This search looks for the strain along the line at right angles to a shortest lattice vector under uniaxial stress that gives NbWSeS3 (single layer) a mean nearest-neighbour distance of 2.448 Å, within 0.001 Å. Each run is a calculation with PBE in VASP. Runs were possible at a fixed set of values, namely -1.5, -0.75, 0, +0.75 and +1.5 %.

The search begins at 0 %, which gives 2.453 Å. A known effect guides the next step: stretching a crystal usually moves its atoms apart. The value so far is too high. So the search moves to -0.75 %. That run gives 2.451 Å. The last two runs define a straight line. It hits the target at roughly -1.88 %. At -1.5 %, the nearest setting, the value is 2.448 Å. This meets the target closely enough, and the search ends.